A wanted mean nearest-neighbour distance for Fe3Ni2Pd (C2/m), reached by changing the biaxial strain in the (001) plane

At which biaxial strain in the (001) plane does the mean nearest-neighbour distance of Fe3Ni2Pd (C2/m) come to 2.436 Å? The tolerance is 0.002 Å. Runs are done with PBEsol in VASP. Calculations can be done for -2, -1, 0, +1 and +2 % and for no other settings.

Starting point: -1 %. Result: 2.448 Å. The value so far is too high. It is known that stretching a crystal usually moves its atoms apart. So the next setting is -2 %. It gives 2.435 Å. This lies within the tolerance. The search ends.